We seek a crystal with an electron affinity of 3.321 eV, within 0.100 eV, among 11 films with (11-20) faces. Each candidate is calculated in turn with PBE+D4, using VASP 6.6.1. The geometries used here come from an earlier relaxation with PBEsol. Previous calculations have determined the band gap of all candidates. The table gives these results.

| candidate | crystal structure | film | band gap (eV) |
|---|---|---|---|
| Ca2BrN(11-20) | R-3m | 3.7 Å | 1.1 |
| K3Ca3C3S2O7F3(11-20) | – | 8 Å, S at the surface | 3.4 |
| Al2GaP2N(11-20) | P3m1 | 5.5 Å | 0.7 |
| KCaCO3F(11-20) | – | 8 Å, O at the surface | 3.9 |
| K3Ca3Se2C3O7F3(11-20) | – | 8 Å, Se at the surface | 2.8 |
| K2ZnCdBi2(11-20) | P-6m2 | 9.6 Å | 0.6 |
| GaIn2SbAs2(11-20) | P3m1 | 6.5 Å | 0.3 |
| GaAs(11-20) | wurtzite | 10.0 Å | 1.2 |
| CaAl2Si2(11-20) | P-3m1 | 4.1 Å | 0.7 |
| KNaI2(11-20) | R-3m | 4.7 Å | 3.6 |
| MgCdTe2(11-20) | P3m1 | 4.6 Å | 2.6 |

Among films with (11-20) faces, a larger band gap mostly goes with a smaller value of the electron affinity, according to earlier results. The search uses this relation.

First, GaIn2SbAs2(11-20) is examined. Its electron affinity is 4.500 eV. This result is too high. A crystal with a larger band gap is taken next. This is MgCdTe2(11-20), with a band gap of 2.6 eV, and it gives 3.136 eV. Since the result is too low, a candidate with a smaller band gap is chosen. GaAs(11-20) has a band gap of 1.2 eV and gives 3.849 eV. The search ends without a match. The results so far and the rule that guided the search put the band gap of the wanted crystal between 1.2 eV and 2.6 eV. None of the untried candidates falls in that range. The closest result was that of MgCdTe2(11-20), at 3.136 eV.